The problem is to find the strain along [100] under uniaxial stress at which the minimum direct gap of Ca2TaAlO6 (I4/m) reaches 5.974 eV, within 0.006 eV. Calculations with HSE06@PBE in GPAW are used to answer it. It should be mentioned that the crystal structures had been relaxed with LDA before these values were calculated. Calculations are available only at the following settings: -3, -2, -1 and 0 %.

Starting at -3 %, we obtain 5.909 eV.
The first run was placed at one end of the range of settings, and its result came out too low. Only settings on one side are left to try, so the search moves to -1 %, which gives 6.007 eV.
From a linear estimate based on the last two runs, the target should be reached at about -1.7 %. The run at -2 %, the nearest possible setting, gives 5.976 eV.
The result therefore meets the target within the tolerance. In total, three runs were needed.